Question: which biaxial strain in the (001) plane gives NbCr2 (cubic Laves) a density of 7.826 g/cm³, within 0.007 g/cm³? It is answered by runs with PBE in GPAW 26.7.0. Only the following settings are available: 0, +1, +2 and +3 %.

Starting at +1 %, the result is 7.770 g/cm³.

So far the result is too low, and stretching a crystal usually lowers its density. This points to 0 % as the next setting. It gives 7.823 g/cm³. That result is close enough to the target of 7.826 g/cm³, and the search stops after two runs.